Which pressure gives PbF2 (fluorite) a density of 8.770 g/cm³, to a tolerance of 0.080 g/cm³? Runs with PBEsol in Quantum ESPRESSO settle the question. Calculations are available at the following settings only: 0, 5, 10, 15 and 20 GPa.

At 5 GPa, the starting point, the result is 8.430 g/cm³. Given that pressure raises the density, a value that is too low points towards 10 GPa. The run at that setting gives 8.820 g/cm³. The result meets the target within the tolerance, and the search stops here, after two runs. By interpolation between runs, the setting for exactly 8.770 g/cm³ is roughly 9.36 GPa.